This section searches for the pressure that brings the lattice parameter b of Hf3TiB4 (Cmmm) to 9.460 Å, to within 0.009 Å, using PBEsol calculations in GPAW 26.7.0. The choice is limited to 0, 3, 6, 9 and 12 GPa, since these are the only settings at which runs can be made.

The search starts at 6 GPa, with a result of 9.357 Å. Here the value is too low, and pressure usually shortens the lattice parameters. This points to 3 GPa as the next setting, which yields 9.404 Å. Drawing a straight line through the two latest points puts the target at roughly -0.6 GPa. At 0 GPa, the nearest available setting, the result is 9.455 Å. The target, 9.460 Å, is reached within the tolerance, so the search ends.